At what uniaxial strain along z does the band gap of BaTiO3 (cubic perovskite) reach 1.69 eV, to within 0.01 eV? We answer this with PBEsol calculations in the unnamed code. Calculations are available only at 0, +0.6, +1.2, +1.8, +2.4 and +3 %, so the answer has to be one of these settings.

A first calculation at 0 % yields 1.82 eV. The first run used a setting at the end of the available range, and its result was too high. Only settings on one side therefore remain, and the next to try is +1.8 %, which gives 1.74 eV. The linear estimate from the last two runs is about +2.92 %. The nearest setting we can use is +3 %, giving 1.69 eV. This lies within the tolerance, so 1.69 eV counts as reached after three runs in total.